The target is a volume per atom of 18.69 Å³ for Ni3Pb2S2 (R-3m), with a tolerance of 0.03 Å³. The setting to be varied is the biaxial strain in the (0001) plane. All runs use SevenNet-l3i5 in SevenNet 0.13.0. Runs are possible at -1.5, 0, +1.5 and +3 %, and at no other setting.

The first setting is 0 %. It gives 18.25 Å³. So far the result is too low. It is known that stretching a crystal usually gives it more volume. The search therefore moves to +3 %. The value there is 18.69 Å³. The target of 18.69 Å³ is thus met. The search required two runs.